The search covers 10 crystals that contain aluminium, with a target phonon-limited resistivity at 300 K of 59.73 μΩ cm and a tolerance of 0.80 μΩ cm. Calculations are made with PBEsol in the unnamed plane-wave code, one candidate at a time. Earlier calculations give the following values of Drude plasma energy for the candidates.

| candidate | structure | Drude plasma energy (eV) |
|---|---|---|
| AlCuAu2 | I-4m2 | 6.49 |
| Al3NiPtIr | P4mm | 5.28 |
| Al3Ag | P-6m2 | 8.79 |
| ScHfAl | P4/nmm | 2.80 |
| Nb3AlCu2 | P4/mmm | 5.27 |
| Al2NiRu | Heusler | 4.89 |
| NbAlCuRh | P4mm | 5.04 |
| Al3Co2Ru | P4/mmm | 4.31 |
| Al4Ag | I4/m | 9.47 |
| AlCuAgIr | P3m1 | 6.19 |

Among crystals that contain aluminium, a higher Drude plasma energy has mostly been found together with a lower phonon-limited resistivity at 300 K in earlier calculations, and the search is guided accordingly.

The search starts with AlCuAgIr, for which 11.03 μΩ cm is obtained. This is too low, so a crystal with a lower Drude plasma energy is taken next: ScHfAl, with 2.80 eV. It gives 59.33 μΩ cm. With two runs made in total, this crystal is identified as the one sought.